### A screen of crystals of the CsCl type for a target mean nearest-neighbour distance

The target is a mean nearest-neighbour distance of 2.540 Å, within 0.030 Å. The candidates are 12 crystals of the CsCl type. One candidate at a time is calculated with CHGNet 0.3.0 in the chgnet package.

For each candidate, the mean atomic mass is known in advance:

\begin{tabular}{lr}
\hline
candidate & mean atomic mass (u) \\
\hline
RuSi & 64.58 \\
MnAl & 40.96 \\
ZnNi & 62.04 \\
BeNi & 33.85 \\
MgAu & 110.64 \\
SrCd & 100.02 \\
AlCu & 45.26 \\
AlRh & 64.95 \\
ScPt & 120.02 \\
TiRh & 75.39 \\
HfPb & 192.84 \\
BSb & 66.28 \\
\hline
\end{tabular}

For crystals of the CsCl type, the mean atomic mass and the mean nearest-neighbour distance tend to rise together. A higher mean atomic mass usually means a larger mean nearest-neighbour distance. The search uses this pattern.

For ScPt, the first candidate, the mean nearest-neighbour distance is 2.862 Å. This is above the target. The next candidate should have a lower mean atomic mass. The choice is TiRh (75.39 u), which gives 2.693 Å. The linear estimate from the last two results is a mean atomic mass of roughly 34.99 u. BeNi, with 33.85 u, is the closest of those left, and its result is 2.254 Å. If the last two results are joined by a straight line, the target corresponds to a mean atomic mass of roughly 60.91 u. Among those not yet calculated, ZnNi (62.04 u) is nearest, and the result is 2.502 Å. The last two results, joined by a straight line, suggest a mean atomic mass of about 66.36 u. Among those left, BSb (66.28 u) is closest, and it gives 2.761 Å. The value is too high. The search moves to a lower mean atomic mass. For RuSi, with 64.58 u, the result is 2.544 Å. The crystal matches the target within the tolerance. No further candidates are needed.